Here I try to find, out of 14 single layers, one whose ionisation energy is 5.1 eV within 0.1 eV. Each candidate is calculated separately with HSE06 in VASP. I used structures that had been relaxed beforehand with PBE+D3(BJ).

Earlier calculations provide the band gap for each candidate, as follows.

| candidate | band gap (eV) |
|---|---|
| GaTe | 2.212 |
| MoTe4Br | 1.618 |
| CrGeTe3 | 0.989 |
| ZrHfS4 | 1.906 |
| WMoSe4 | 2.077 |
| ZrSe2 | 1.061 |
| NaBH4O4 | 6.244 |
| CdBr2 | 4.524 |
| LiHf2CuSe5 | 1.159 |
| ZnPTe3 | 1.214 |
| Al2Cu2Bi2S3Cl8 | 2.332 |
| Bi4Te3Se3 | 1.441 |
| Zr2PtSnS8 | 1.752 |
| HfSeS | 1.451 |

Earlier results for single layers show that those with a larger band gap mostly have a higher ionisation energy. I used this to choose among the candidates.

Starting with NaBH4O4, I obtain an ionisation energy of 7.3 eV. The result is too high. I move to a smaller band gap and try Al2Cu2Bi2S3Cl8 (2.332 eV), which gives 7.0 eV. Too high, so next comes CrGeTe3 with a smaller band gap of 0.989 eV, giving 5.2 eV. It matches the target of 5.1 eV, so the search ends with this crystal.